We have 14 crystals that contain tin and want one whose volume per atom is 22.6 Å³, give or take 0.5 Å³. We calculate the volume per atom for one candidate after another with r2SCAN in VASP.

The mean atomic mass is known for each crystal, and we list it below:

| candidate | structure | mean atomic mass (u) |
|---|---|---|
| SnSiO4 | P312 | 35.1 |
| Sn2SO3 | R-3m | 52.9 |
| NiAuSn8 | C222 | 120.5 |
| HfCuSn | P6_3mc | 120.2 |
| Sn2SeS | R-3m | 87.1 |
| LiAlSn2O6 | Pmm2 | 36.7 |
| InPtSn | half-Heusler | 142.9 |
| MnRuSn4 | I422 | 105.1 |
| SnO2 | C2/c | 50.2 |
| Sn3Pb4Se7 | R-3m | 124.1 |
| CdSnAs2 | R-3m | 95.2 |
| Pd2SiSn | Pmn2_1 | 89.9 |
| MnCo2Sn | Heusler | 72.9 |
| YPtSn | half-Heusler | 134.2 |

For crystals that contain tin, earlier results tell us something useful: when the mean atomic mass is higher, the volume per atom is mostly larger too. So we let the mean atomic mass steer the search. First up is Pd2SiSn. It comes out at 17.1 Å³. That is too low, so we pick a crystal with a higher mean atomic mass: YPtSn, at 134.2 u, which gives 24.2 Å³. The linear estimate from our last two results points to a mean atomic mass of about 124.2 u. We take Sn3Pb4Se7, nearest at 124.1 u, and get 28.3 Å³. The result for Sn3Pb4Se7 moves away from the target, against the rule of thumb, so mean atomic mass is not all that matters. We keep searching. Since we're above the target, we try CdSnAs2, with its lower mean atomic mass of 95.2 u. It gives 22.8 Å³. So this is the crystal we are looking for, and we stop after four runs.